The aim is to find the pressure at which the density of Cu2AgSn (F-43m) reaches 10.5 g/cm³, to within 0.1 g/cm³. Calculations with PBEsol in VASP are used for this. Runs can be performed only at 0, 4, 8 and 16 GPa.

The search starts at 0 GPa, which gives 9.5 g/cm³. So far the value is too low. It is known that pressure raises the density. Accordingly, 4 GPa is tried next and gives 9.8 g/cm³.

The straight line through the two most recent runs meets the target at about 13.3 GPa. At 16 GPa, the nearest setting, the result is 10.5 g/cm³. This is within the tolerance, so the search ends.